The aim was a band gap of 3.382 eV for BaTiO3 (Amm2), within 0.010 eV, by adjusting the pressure. All runs were HSE06 calculations in VASP. Bear in mind that the structures were relaxed with a different method, PBEsol, before these runs. We can run at 0, 2.5, 5 and 10 GPa, but not at anything in between or beyond those.

To begin with I did a run at 0 GPa and got 3.519 eV.
The first run used a setting at one end of the range, and its result was too high. That leaves only the settings on one side, so I tried 5 GPa next, which gave 3.376 eV.
That falls within the tolerance, so no further runs were needed.